We wanted to find the share of O replaced by S at which CaTiO3 (I4/mcm) had a formation energy of -3.3246 eV/atom, give or take 0.0900 eV/atom. For that we ran MACE-MPA-0 in MACE. Only the settings 0, 16.7, 50, 83.3 and 100 % are admissible for the calculations.

The first run, at 50 %, gave -2.4006 eV/atom. Since the result was too high and one run said nothing about the direction, the next run went at 83.3 %. It came out at -1.7792 eV/atom. Going by a straight line through the two latest results, the target sat at roughly 0 %. The closest setting on offer was 0 %, which came out at -3.2763 eV/atom. That was within the tolerance, so we stopped there.